### Adjusting thickness of a film with (0001) faces to reach a chosen mean nearest-neighbour distance in LiTaO3 (R-3)

Goal for LiTaO3 (R-3): find the thickness of a film with (0001) faces that gives a mean nearest-neighbour distance of 1.952 Å, to within 0.001 Å. Runs are done in VASP 6.6.1 at the PBE level. Runs can be done only at 4.8, 9.7, 14.5 and 19.3 Å.

Starting at 19.3 Å, the calculation gives 1.964 Å. With the first run at the end of the range and the result too high, the search can only go one way. 14.5 Å comes next and gives 1.961 Å. Moving further in the same direction, to 4.8 Å, gives 1.952 Å. This meets the target of 1.952 Å. Search ends.